The task is to find the biaxial strain in its plane at which the maximum zone-centre phonon frequency without LO shift of MoSeS (single layer) reaches 428.3 cm⁻¹, within 0.7 cm⁻¹, using PBE calculations in GPAW 26.7.0. The available settings were limited to -1, 0, +1 and +2 %.

The search begins at +1 %, with a result of 424.3 cm⁻¹. Since the value is below the target and a single run gives no direction, a second run follows at 0 %, giving 428.7 cm⁻¹. Here the target of 428.3 cm⁻¹ is met within the tolerance, after two runs in total. For exactly 428.3 cm⁻¹, interpolation between the runs gives about +0.09 %.